**Biaxial strain in the (001) plane as a means of setting the band gap of CdGeP2 (I-42d)**

The following runs, performed with TASK in GPAW, seek the biaxial strain in the (001) plane that brings the band gap of CdGeP2 (I-42d) to 1.57 eV, with a tolerance of 0.02 eV. The crystal structures had been relaxed with HSE06 before these calculations were performed. Calculations are available only at the following settings: 0, +1.5, +3 and +4.5 %.

The first run, at 0 %, gives 1.83 eV. At the extreme setting used first, the value was too high. This leaves only the settings on one side to be tried. The run at +1.5 % gives 1.72 eV. Linear estimation from the two latest results suggests a setting of about +3.5 %. The nearest one available, +3 %, returns 1.62 eV. Although the last step brought the value closer to the target, it was insufficient, and a run at +4.5 %, further along, follows. It yields 1.51 eV. The search ends without a setting that satisfies the tolerance. The results for +3 % and +4.5 %, which are adjacent among the available settings, bracket the target of 1.57 eV, yet both fall outside the tolerance. The nearest result is 1.62 eV, at +3 %. A straight line between the two points meets the target at approximately +3.7 %.

Each of the preceding runs appears below, listed in the order of calculation.

```
strain (%)	band gap (eV)
0	1.83
1.5	1.72
3	1.62
4.5	1.51
```